The aim is to find the biaxial strain in the (001) plane at which MnCoNiPd (Pmm2) has a maximum atomic spin moment of 3.33 μB, to within 0.01 μB. The runs use PBEsol in FLEUR MaX-R8.1. Only the settings 0, +1.5, +3 and +4.5 % are available, so the search is limited to these values.

At 0 %, the first result is 3.23 μB. The value from the first run, made at the extreme setting, is too low. With only one direction left, we take +1.5 % next. The result is 3.29 μB. A straight line through the last two runs reaches the target at about +2.5 %. The nearest available setting is +3 %, which gives 3.33 μB. That result is close enough to the target of 3.33 μB, and we stop after three runs.

The runs described above are summarized below in the order they were performed.

```json
[
  {"strain (%)": 0, "max. spin moment of an atom (μB)": 3.23},
  {"strain (%)": 1.5, "max. spin moment of an atom (μB)": 3.29},
  {"strain (%)": 3, "max. spin moment of an atom (μB)": 3.33}
]
```